Minimum direct gap of KTaO3 (cubic perovskite) as a function of strain along [111] under uniaxial stress

Calculations with G0W0@PBE in ABINIT were run to find the strain along [111] under uniaxial stress that brings the minimum direct gap of KTaO3 (cubic perovskite) to 3.960 eV, within 0.010 eV. Geometries come from an earlier relaxation with PBE. For this search, the permitted settings are -4.5, -3, -1.5 and 0 % and no others.

With the first setting, 0 %, the value is 4.045 eV.

Because the opening run already used the outermost setting and came out too high, the search could move in one direction only. The next run used -1.5 %, with the result 3.965 eV.

That is close enough to 3.960 eV, so the search stops after two runs.